The objective was a volume per atom of 12.351 Å³ (tolerance 0.040 Å³) for Si3GeC2 (Imm2), adjusted through the biaxial strain in the (001) plane. Runs were done in SIESTA 5.4.2 with PBEsol. The available runs covered -4.5, -3, -1.5 and 0 %, and nothing in between or beyond.

The starting point was 0 %. The result was 13.130 Å³. The last result was too high. The next setting, −1.5 %, was chosen on the side indicated by the fact that stretching a crystal usually gives it more volume. It gave 12.884 Å³. A straight-line estimate through the last two results gave roughly −4.7 %. Rounded to the nearest available setting, −4.5 %, this yielded 12.377 Å³. With 12.377 Å³ at −4.5 %, the target was reached. The search was closed after three runs.